**Biaxial strain in the (001) plane needed for a given in-plane stress of Mg2ZnCdO4 (Amm2)**

The question is at which biaxial strain in the (001) plane the in-plane stress of Mg2ZnCdO4 (Amm2) reaches 3.7 GPa, within 0.4 GPa. Calculations with PET-OMAD-S in UPET 0.3.1 answer it. Runs are available only at -2.4, -1.2, +1.2 and +2.4 %.

The first setting is -2.4 %. It gives -4.4 GPa. So far the result is too low. Because more stretching needs more tensile stress, the search moved to +1.2 %. That run gave 1.9 GPa. A straight line through the last two results meets the target near +2.2 %. The run at +2.4 % gives 3.8 GPa. The search finished after three runs. The last result is within the tolerance.